# Finding the biaxial strain in its plane at which As2Te3 (single layer) reaches a target minimum direct gap

This section asks which biaxial strain in its plane gives As2Te3 (single layer) a minimum direct gap of 0.84 eV, within 0.01 eV, and answers it with PBEsol calculations in VASP 6.6.1. Calculations can be done at -0.8, 0, +0.8 and +1.6 % and at no other setting.

The search begins at 0 %, with a result of 0.81 eV. The result falls short of the target, and a single run gives no direction. A second run at +0.8 % yields 0.78 eV.

A straight line through the last two runs reaches the target at about -0.80 %. The nearest setting available is -0.8 %, which gives 0.84 eV. This is within the tolerance, and the search ends.

The runs discussed so far appear in the table below, in chronological order.

```json
[
  {"strain (%)": 0, "minimum direct gap (eV)": 0.81},
  {"strain (%)": 0.8, "minimum direct gap (eV)": 0.78},
  {"strain (%)": -0.8, "minimum direct gap (eV)": 0.84}
]
```